This section determines the share of Sc replaced by Ga at which the mean nearest-neighbour distance of Sc3AlO6 (R3) reaches 1.97 Å, within 0.01 Å, using PBEsol calculations in VASP. Runs can be carried out at 0, 33.3, 66.7 and 100 %, and at no other setting.

The search begins at 66.7 %, where the result is 1.93 Å. The value is below the target, but one result cannot show how the setting should change. A second run at 100 % gives 1.91 Å. A straight line through the last two runs reaches the target at about 0 %. The nearest available setting is 0 %, which gives 1.97 Å. This value lies within the tolerance of the target, so the search stops here.